Which pressure brings the lattice parameter b of SiCO4 (C222_1) to 6.22 Å? We accept anything within 0.02 Å. To find out, we run SevenNet-l3i5 in SevenNet 0.13.0. There are runs at 0, 5, 10 and 15 GPa. Those are the only settings we can use.

First try: 10 GPa. That gives 6.09 Å. The value came out too low. What we know is that pressure usually shortens the lattice parameters. So 0 GPa is the sensible next step. It gives 6.40 Å. The last two runs define a straight line. That line reaches the target around 5.8 GPa. So we go to 5 GPa, which gives 6.22 Å. That result falls inside the tolerance. The search ends here, with three runs in total.

This table puts every run from the text in one place. It keeps the order in which they ran.

| pressure (GPa) | b (Å) |
|---|---|
| 10 | 6.09 |
| 0 | 6.40 |
| 5 | 6.22 |